The aim was to find the biaxial strain in the (001) plane at which the volume per atom of BaTiO3 (cubic perovskite) reached 12.783 Å³, within 0.020 Å³. This was determined by calculations with PBEsol in VASP 6.6.1. The runs were restricted to the following settings: -1.5, -0.75, 0, +0.75 and +1.5 %.

Starting at +1.5 %, the calculation returned 12.901 Å³. +0.75 % was tried next and gave 12.774 Å³. It had been chosen because the value was too high and because stretching a crystal usually gives it more volume. At +0.75 % the value of 12.774 Å³ met the target, and the search ended after two runs.